The aim is to find a crystal among 13 crystals of two elements whose longitudinal speed of sound is 5.653 km/s, accurate to 0.100 km/s. Candidates are run one at a time with PET-OMAD-S in UPET.

The following table lists the candidates together with their mean atomic mass, known beforehand.

| candidate | structure | mean atomic mass (u) |
|---|---|---|
| CaGe | Cmcm | 56.35 |
| RuSe2 | Pa-3 | 86.34 |
| ZnS | wurtzite | 48.72 |
| CdS | NiAs type | 72.23 |
| AlCu | Pmmn | 45.26 |
| TaNb3 | Fm-3m | 114.92 |
| Pt5Mo | P-62m | 178.56 |
| CdSe | NiAs type | 95.69 |
| Be3Cu | C2/m | 22.65 |
| LiI | rock salt | 66.92 |
| Cu6Ag | C2/m | 69.88 |
| La2Bi | I4/mmm | 162.27 |
| NbMo | R-3m | 94.43 |

Among crystals of two elements, a higher mean atomic mass has mostly gone with a lower longitudinal speed of sound in earlier results. We use this to choose the next candidate. For CaGe, the first candidate, the calculated longitudinal speed of sound is 4.910 km/s. The value falls short of the target, which points to a lower mean atomic mass. The next candidate is Be3Cu, with 22.65 u, giving 7.298 km/s. The last two results, taken on a straight line, reach the target at a mean atomic mass of approximately 45.86 u. The candidate closest to this value is AlCu (45.26 u), for which the result is 5.663 km/s. AlCu meets the target with 5.663 km/s, after three runs in all.